The question addressed here is which of 11 crystals that contain sulfur reaches an elastic constant C11 of 74.3 GPa, allowing a deviation of 5.0 GPa. Candidates were calculated singly with PBE+D3(BJ) in VASP. For each candidate, the formation energy has already been calculated. These values are collected below.

| candidate | formation energy (eV/atom) |
|---|---|
| Al4SeS3 (P3m1) | −0.8469 |
| AlGaSeS (P3m1) | −0.7020 |
| Ga3InSeS3 (P3m1) | −0.6260 |
| Mo3SnS8 (P-6m2) | −0.7284 |
| TaS2 (R3m) | −1.1678 |
| TaS2 (CdI2 type) | −1.1529 |
| In4TeSe2S (P3m1) | −0.4308 |
| Hf3SeS5 (P3m1) | −1.6350 |
| InS (R3m) | −0.5867 |
| TaMoS4 (P-6m2) | −1.0709 |
| MoSeS (R3m) | −0.8395 |

Earlier results for crystals that contain sulfur show that those with a higher formation energy mostly have a lower elastic constant C11. This tendency guides the choice of the next candidate.

The value obtained for Al4SeS3, the starting candidate, is 107.0 GPa. The next candidate is Ga3InSeS3, selected for its higher formation energy of −0.6260 eV/atom, since the previous value was too high. Its result is 94.2 GPa. As the result exceeds the target, the search moves to a higher formation energy. The next candidate, InS (−0.5867 eV/atom), yields 76.0 GPa. The result falls within the tolerance, so this crystal is the one that was looked for, and the search ends after three runs.